For Ag3Ir3W4Mo2 (Pm), the biaxial strain in the (001) plane giving a mean nearest-neighbour distance of 2.705 Å, with a tolerance of 0.001 Å, was searched for. The calculations were carried out at the PBEsol level using VASP 6.6.1. Calculations can be performed only at the following settings: -3, -2, -1 and 0 %.

Initially, 0 % was used, and 2.710 Å was obtained. So far the result is too high. It is known that stretching a crystal usually moves its atoms apart. Accordingly, -1 % is chosen as the next setting, and 2.705 Å is obtained. The target of 2.705 Å is thus met within the tolerance, and the search is ended after two runs.